At which pressure does the lattice parameter c of GeSiC2 (R3m) reach 16.422 Å, to within 0.050 Å? Calculations with PBE+D3(BJ) in VASP 6.6.1 are used to find out. Only the settings 0, 1, 2 and 4 GPa are available for calculation.

The search starts at 0 GPa. The result there is 21.142 Å.

The current value is too high. It is known that pressure usually shortens the lattice parameters, so the appropriate next step is 1 GPa, for which the value is 20.145 Å.

Drawing a straight line through the last two results, we expect the target at about 4.7 GPa. The nearest setting we can use is 4 GPa. It gives 16.289 Å.

Since the target falls between the values at 1 GPa and 4 GPa, we try 2 GPa, which lies in between, and obtain 16.424 Å.

That is close enough to the target to count, and the search ends here.